### GaBSbP (P3m1): adjusting biaxial strain in the (10-10) plane to reach a given strain normal to the plane

Using CP2K at the LDA level, we searched for the biaxial strain in the (10-10) plane giving GaBSbP (P3m1) a strain normal to the plane of 0.680 %, within 0.060 %. We can carry out calculations at -1.6, -0.8, +0.8 and +1.6 %, and at no other settings.

We started at +0.8 %, which gives −0.294 %. At this stage the value is too low. Given that a crystal that is stretched in a plane usually gets thinner across it, the next setting is −0.8 %, at 0.312 %.

A straight line through the last two runs reaches the target at about −1.77 %. The nearest available setting is −1.6 %, which gives 0.640 %. This is close enough to 0.680 %, and the search ends after three runs.